Here 10 crystals that contain platinum are searched for a maximum atomic spin moment of 3.78 μB, within 0.10 μB. PBE runs in VASP take them one after another. Below, the volume per atom of each candidate, taken from earlier calculations.

| candidate | volume per atom (Å³) |
|---|---|
| NiPt (P3m1) | 13.59 |
| CoNiPt (P2/m) | 12.67 |
| MnFeNiPt (P4mm) | 13.38 |
| Co2Ni2PtSi3 (Pm) | 12.43 |
| Mn6CuPt5 (Pmmm) | 14.83 |
| Mg2MnPt5B2 (P4/mbm) | 13.94 |
| Fe2NiPt3 (P2/m) | 13.83 |
| Fe2Co3Pt2 (I4/mmm) | 12.74 |
| MnFe2Pt (Pmm2) | 13.43 |
| CoCu2Pt (Cmmm) | 12.92 |

The choice rests on earlier results for crystals that contain platinum. There, the maximum atomic spin moment is mostly larger where the volume per atom is larger.

1. To begin, MnFe2Pt was calculated. It gives 3.38 μB.
2. Below target, so NiPt is chosen for its larger volume per atom of 13.59 Å³. It yields 0.82 μB.
3. Volume per atom pointed one way, but the result for NiPt went the other. The rule of thumb has limits. To bring the value up, the next candidate has a larger volume per atom: Mn6CuPt5 (14.83 Å³). It returns 3.83 μB.

The search ends here, after three runs. This crystal is the one sought.